### Setting the Debye temperature of AlAs (zinc blende) by adjusting the share of As replaced by Sb

This section determines the share of As replaced by Sb for which AlAs (zinc blende) attains a Debye temperature of 286.04 K, to within 5.00 K, using PBE+D3(BJ) calculations in SIESTA. Runs can be carried out only at 0, 25, 50, 75 and 100 %, so the answer has to be found among these settings.

As a starting point, a run at 50 % yields 323.60 K. With the value above the target and only one run available, it is not clear in which direction to proceed, so the setting is tried at 0 % as well. This gives 385.85 K. A straight line through the last two results reaches the target at about 80 %. The nearest available setting is 75 %, which gives 303.41 K. The last two runs define a straight line that crosses the target at about 91 %. Of the available settings, 100 % is closest, and it yields 288.21 K. This is close enough to the target to end the search, which took four runs in total.

The following table gathers the runs described above and gives them in the order in which they were done.

| share replaced (%) | elastic Debye temperature (K) |
|---|---|
| 50 | 323.60 |
| 0 | 385.85 |
| 75 | 303.41 |
| 100 | 288.21 |